## Finding the biaxial strain in the (0001) plane at which Al2GaInSb4 (P3m1) reaches a target maximum zone-centre phonon frequency without LO shift

To find the biaxial strain in the (0001) plane at which the maximum zone-centre phonon frequency without LO shift of Al2GaInSb4 (P3m1) is 321 cm⁻¹, within 1 cm⁻¹, I ran a series of calculations with PET-MAD-S 1.6 in UPET. I should add that I can only run the calculations at -3, -2, -1 and 0 % and at nothing in between.

I started at -1 % and got 325 cm⁻¹. Since the result was too high and one point alone gives no direction, I added a run at -2 %, which came out at 329 cm⁻¹.

From a linear estimate based on the last two runs, the target should lie near 0.0 %, so I went to the nearest available setting, 0 %, and got 322 cm⁻¹. Since this lies within the tolerance, the search was complete after three runs.

For reference, the table below lists every run from above in the order it was done.

```
strain (%),"max. phonon at Γ, no LO shift (cm⁻¹)"
-1,325
-2,329
0,322
```